We look for the share of Zn replaced by Cd that brings the lattice parameter b of HgZnTe2 (Cm) to 13.75 Å, allowing a deviation of 0.02 Å. The runs are PBEsol calculations carried out in GPAW 26.7.0. Here the available settings are 0, 33.3, 66.7 and 100 %, and results exist for no others.

Starting at 33.3 %, the result is 13.43 Å.

The value is below the target, but one run alone does not show the direction, so we try 100 % next and obtain 13.75 Å.

This meets the target of 13.75 Å: at 100 % the result is 13.75 Å, after two runs in all.